Candidates are drawn from 8 crystals of space group Pm-3m, and for each in turn the elastic constant C11 is calculated with LDA in VASP. The aim is a value of 129.36 GPa, within 10.00 GPa. The following table gives, for each candidate, the volume per atom as found in earlier calculations.

```
candidate  volume per atom (Å³)
Sc3AlSi                   23.23
Sc3InN                    16.74
LaY3Se4                   23.70
Sn                        27.17
RhRu3N                    12.11
Fe4N                       9.69
InBi3N4                   15.34
ScHg3C                    19.26
```

For crystals of space group Pm-3m, earlier calculations indicate that the elastic constant C11 is mostly lower where the volume per atom is larger. The selection of candidates follows this trend.

1. The first calculation, for Sc3AlSi, yields 188.62 GPa.
2. With the result above the target, LaY3Se4 follows, having a volume per atom of 23.70 Å³, which is larger. Its result is 231.28 GPa.
3. LaY3Se4 does not follow the expected tendency: its result moves away from the target, so factors other than the volume per atom play a part. With the result above the target, Sn follows, having a volume per atom of 27.17 Å³, which is larger. Its result is 131.43 GPa.

With 131.43 GPa, Sn satisfies the target of 129.36 GPa, after three runs.